**Adjustment of strain along [0001] under uniaxial stress to reach a set uniaxial stress for FeTe (NiAs type)**

For FeTe (NiAs type), the strain along [0001] under uniaxial stress giving a uniaxial stress of -1.031 GPa, to within 0.200 GPa, was sought through a series of calculations with PBEsol in VASP 6.6.1. Calculations could be carried out only at -1, -0.5, +0.5 and +1 %.

At +1 %, the starting point, the result was 1.699 GPa. It was known that more stretching needs more tensile stress. As the value was too high, +0.5 % was chosen next, and it gave 0.867 GPa.

A straight line through the last two runs reached the target at about -0.64 %. The nearest available setting, -0.5 %, gave -0.903 GPa. The target of -1.031 GPa was thereby met within the tolerance, and the search ended after three runs.